We search 14 single layers for an effective hole mass of 0.830 mₑ within 0.030 mₑ, running MS2 in GPAW 26.7.0 for one candidate after another.

For each candidate, the minimum direct gap is already known from previous calculations:

| candidate | minimum direct gap (eV) |
|---|---|
| Sc2Te2Se | 1.47 |
| WTe2 | 1.24 |
| HfSeS | 1.82 |
| SnI2 | 2.58 |
| GeSn2Se3S3 | 1.47 |
| ZrS2 | 2.05 |
| HfS2 | 2.32 |
| GeI2 | 2.73 |
| GeSeS | 1.03 |
| TiSn2Se3S3 | 0.92 |
| GaSe | 2.59 |
| CdI2 | 3.05 |
| PbS | 1.80 |
| SnS2 | 2.31 |

Previous results for single layers show minimum direct gap and effective hole mass rising together in most cases, with a larger minimum direct gap usually paired with a larger effective hole mass. This guides the selection.

For GeSn2Se3S3, the first candidate, the calculated effective hole mass is 0.543 mₑ.

Since the value is too low, we choose PbS, whose minimum direct gap is larger at 1.80 eV. The result is 0.174 mₑ.

Contrary to the rule of thumb, PbS moved the result away from the target. The minimum direct gap alone does not decide. Since the value is too low, we choose HfS2, whose minimum direct gap is larger at 2.32 eV. The result is 0.268 mₑ.

The result is below the target. We move to a larger minimum direct gap and try GeI2 (2.73 eV), which gives 0.817 mₑ.

It is the crystal that was looked for, found after four runs.